The aim was to find which of 14 silicon-doped crystals had a change in volume per atom of −3.079 %, within 0.090 %. The change in volume per atom was calculated with rigid-ion Morse in LAMMPS for one candidate at a time.

The following table records the distance to the site's neighbours of the candidates, taken from calculations made earlier.

```
candidate   crystal structure                      defect  mean distance to neighbours (Å)
Mg2GeO4                spinel  Si-doped, cell of 56 atoms                            1.630
Mg3ZnGe2O8               R-3m  Si-doped, cell of 28 atoms                            1.635
MgZnGe2O6                  R3  Si-doped, cell of 40 atoms                            1.843
Ca2SnO4                  Pbam  Si-doped, cell of 28 atoms                            1.909
ZrTiO4                  I-4m2  Si-doped, cell of 30 atoms                            1.888
SnO2                 P4_2/mnm  Si-doped, cell of 24 atoms                            1.894
ZnGeO3                   Pnma  Si-doped, cell of 40 atoms                            1.843
Zn2GeSnO6                  R3  Si-doped, cell of 40 atoms                            1.864
GeO2                     Pbcn  Si-doped, cell of 24 atoms                            1.873
ZrGeO4                 I4_1/a  Si-doped, cell of 24 atoms                            1.649
GeSnO4                   Cmmm  Si-doped, cell of 24 atoms                            1.877
TiO2                 P4_2/mnm  Si-doped, cell of 24 atoms                            1.873
Ba2SnO4                I4/mmm  Si-doped, cell of 35 atoms                            1.893
SrTiO3       cubic perovskite  Si-doped, cell of 40 atoms                            1.874
```

The choice of candidates was guided by earlier results for silicon-doped crystals, in which the change in volume per atom was mostly smaller where the distance to the site's neighbours was larger. For Si-doped Mg2GeO4, the first candidate, the calculated change in volume per atom was −0.818 %. To lower the result, a candidate with a larger distance to the site's neighbours was selected, namely Si-doped GeO2 (1.873 Å). It gave −1.187 %. Being too high, the result led to the choice of Si-doped SnO2, a crystal with a larger distance to the site's neighbours of 1.894 Å, which yielded −3.856 %. By a linear estimate from the two latest results, the target corresponds to a distance to the site's neighbours of about 1.888 Å. The closest remaining candidate, Si-doped ZrTiO4 at 1.888 Å, yielded −1.921 %. The value lay above the target, so the search moved to a larger distance to the site's neighbours. For Si-doped Ba2SnO4, with 1.893 Å, the calculation gave −3.044 %. This result identified the crystal that had been sought, after five runs.